Calculations with PET-OMat-S+D3(BJ) in UPET are used to find the share of Se replaced by S at which HfSe2 (CdI2 type) has a volume per atom of 23.01 Å³, to within 0.10 Å³. The choice is limited to 0, 16.7, 50, 83.3 and 100 %, because runs were possible only at these settings.

The first run, at 0 %, gives 24.27 Å³. With the first run at the limit of the range and its value too high, only the settings on the far side were left to try. 16.7 % came next and gave 23.89 Å³. The last two runs give a linear estimate of about 55 %. The nearest setting to this is 50 %, where the result is 23.06 Å³. The difference from the target is within the tolerance, and the search was complete after three runs.